For CuAgPdSn (R3m), the pressure is to be found at which the mean nearest-neighbour distance comes to 2.632 Å ± 0.003 Å. Each setting is calculated with r2SCAN in the unnamed plane-wave code. Within this protocol, a run can be made at each of 0, 3, 6, 9 and 12 GPa, and at no setting outside this list.

We begin at 0 GPa, which yields 2.664 Å. So far the result is too high. It is known that pressure usually brings the atoms closer together. The search therefore continues with 6 GPa, and the calculation returns 2.631 Å. This value satisfies the tolerance, so the protocol stops at this point.